# Screening crystals with the rock-salt structure for a wanted elastic constant C11

For a set of 12 crystals with the rock-salt structure, the task is to find one with an elastic constant C11 of 340.93 GPa, within 20.00 GPa. Candidates are calculated one by one with PBE in VASP. Earlier calculations give the following values of mean nearest-neighbour distance for the candidates.

| candidate | mean nearest-neighbour distance (Å) |
|---|---|
| SrSe | 3.151 |
| EuTe | 3.260 |
| EuO | 2.528 |
| HfC | 2.324 |
| LaS | 2.939 |
| TiN | 2.125 |
| TlBr | 3.386 |
| EuSe | 3.048 |
| EuS | 2.920 |
| TiGe | 2.597 |
| GeS | 2.715 |
| YP | 2.834 |

Among crystals with the rock-salt structure, a larger mean nearest-neighbour distance has mostly come with a lower elastic constant C11 in earlier results. The search used this to decide which candidate to try. Starting with SrSe, the calculated elastic constant C11 is 93.72 GPa. Too low, so a crystal with a smaller mean nearest-neighbour distance is tried: EuO, at 2.528 Å, which gives 201.41 GPa. Since the value is too low, the next candidate is TiN, with a smaller mean nearest-neighbour distance of 2.125 Å. Its result is 578.36 GPa. A straight line through the last two results puts the target at a mean nearest-neighbour distance of about 2.379 Å. Of the remaining candidates, HfC comes nearest (2.324 Å), and it gives 513.87 GPa. The target was 340.93 GPa. Judging by the results and the guiding rule, this requires a mean nearest-neighbour distance from 2.324 Å to 2.528 Å. No candidate left to try has a value in this window, so the search stops. The nearest value found was 201.41 GPa, for EuO.